Calculations with rev-vdW-DF2 in CP2K are made, candidate by candidate, to find which of 11 crystals of space group P-3m1 that contain carbon reaches a formation energy of -0.7365 eV/atom within 0.0100 eV/atom.

The mean nearest-neighbour distance of each candidate is known from earlier calculations and is listed below.

| candidate | mean nearest-neighbour distance (Å) |
|---|---|
| Hf3Ti3Al2C4 | 2.2993 |
| HfTa2C3 | 2.2431 |
| Zr2TiC3 | 2.2812 |
| Ti3C2 | 2.0975 |
| Ta2VC3 | 2.1706 |
| Ti3Al2W3C4 | 2.2279 |
| Ta2NbC3 | 2.2245 |
| Zr3C2 | 2.2799 |
| ZrTa2C3 | 2.2482 |
| Ti3Ta3Al2C4 | 2.2573 |
| Zr2TaC3 | 2.2884 |

A trend is known from earlier results for crystals of space group P-3m1 that contain carbon: a larger mean nearest-neighbour distance mostly goes with a lower formation energy. It is applied here to guide the choice.

Calculation of the first candidate, Zr2TiC3, yields -0.9436 eV/atom. A smaller mean nearest-neighbour distance is sought because the last value is too low. The candidate Ta2VC3 (2.1706 Å) is taken and gives -0.6833 eV/atom. With the result too high, Ta2NbC3 is calculated next, as its mean nearest-neighbour distance of 2.2245 Å is larger. The value obtained is -0.7362 eV/atom. The target of -0.7365 eV/atom is met, so this is the crystal that was looked for.